Suppose we need a crystal with an elastic constant C11 of 575.1 GPa, within 20.0 GPa, and we have 13 crystals that contain tungsten to choose from. The elastic constant C11 is calculated with MACE-MPA-0 in MACE, one candidate at a time.

The volume per atom of each candidate is already known from earlier calculations, and the table below lists it.

| candidate | structure | volume per atom (Å³) |
|---|---|---|
| TaNi3CuW | R3m | 12.7 |
| Cu5W | P6_322 | 12.6 |
| TaWSi2 | P4/mmm | 15.7 |
| NbCrWN3 | P3m1 | 9.9 |
| TaW2N3 | P-62c | 10.1 |
| TaWC2 | P4/mmm | 10.8 |
| AlGaW6 | Pm-3 | 15.5 |
| Nb2WCN2 | P-6m2 | 10.7 |
| TaCo6W | P-6m2 | 11.9 |
| AlWN2 | P3m1 | 11.1 |
| WSiO4 | F-43m | 23.6 |
| Co2Ru4WMo | P-6m2 | 13.7 |
| Zr2W3N5 | R-3m | 11.2 |

Earlier results for crystals that contain tungsten show that those with a larger volume per atom mostly have a lower elastic constant C11, and we can use this to guide our choice.

1. We begin with AlGaW6, whose elastic constant C11 comes out as 542.4 GPa.
2. This is too low, so we next try a crystal with a smaller volume per atom: Co2Ru4WMo, whose volume per atom is 13.7 Å³. It gives 431.0 GPa.
3. For Co2Ru4WMo the rule of thumb fails, since the value moved away from the target. We keep in mind that the volume per atom is not all that counts and continue. To bring the value up toward the target, we pick a crystal with a smaller volume per atom, namely Nb2WCN2 with 10.7 Å³. It yields 444.8 GPa.
4. Since the result is too low, the next candidate should have a smaller volume per atom. NbCrWN3, at 9.9 Å³, gives 570.0 GPa.

Since this result falls within the tolerance, we have found the crystal that matches 575.1 GPa, after four runs.